**Finding a crystal of the desired defect formation energy among point defects in crystals that contain nitrogen**

The search covered 11 point defects in crystals that contain nitrogen, and the aim was a defect formation energy of 2.3 eV, within 0.3 eV. The defect formation energy was obtained for each candidate in turn with r2SCAN in the unnamed plane-wave code. The table below lists the outward shift of the neighbours of the candidates, taken from earlier calculations.

```
candidate    crystal structure                                             defect  mean outward shift of neighbours (Å)
In4PN3                   P-43m                        P vacancy, cell of 31 atoms                                -0.224
Zr3CN                      R3c                  C-on-N antisite, cell of 30 atoms                                 0.018
Zr4CN3                    C2/m    C-on-N antisite (site 2 of 2), cell of 32 atoms                                -0.001
ZrHfNbN3                  Imm2                       Nb vacancy, cell of 29 atoms                                 0.086
Ta2VN3                      P3          V vacancy (6-fold site), cell of 35 atoms                                 0.081
Al4GaIn7N12               P3m1         Al vacancy (site 1 of 2), cell of 23 atoms                                 0.351
Sc8ZrN6                    R-3         Sc vacancy (6-fold site), cell of 29 atoms                                 0.161
WN                    P6_3/mmc                        N vacancy, cell of 31 atoms                                -0.041
Si2GeN4                     P1         Si vacancy (site 8 of 8), cell of 27 atoms                                 0.097
Hf4TiC2N3                  R3m  Ti-on-Hf antisite (site 1 of 4), cell of 30 atoms                                -0.047
Ti3CN2                   P-3m1         Ti vacancy (next to 6 N), cell of 23 atoms                                 0.087
```

In choosing among the candidates, use was made of earlier results for point defects in crystals that contain nitrogen: those with a larger outward shift of the neighbours had mostly shown a higher defect formation energy.

1. Starting with the Sc vacancy in Sc8ZrN6, the calculation gave 4.1 eV.
2. Since the result was too high, the search moved to the Ti vacancy in Ti3CN2, a crystal with a smaller outward shift of the neighbours of 0.087 Å. Its value was 4.1 eV.
3. This was too high, so a crystal with a smaller outward shift of the neighbours was taken next: the C-on-N antisite in Zr3CN, whose outward shift of the neighbours was 0.018 Å. It gave 2.1 eV.

This crystal matched the target, and the search was complete after three runs.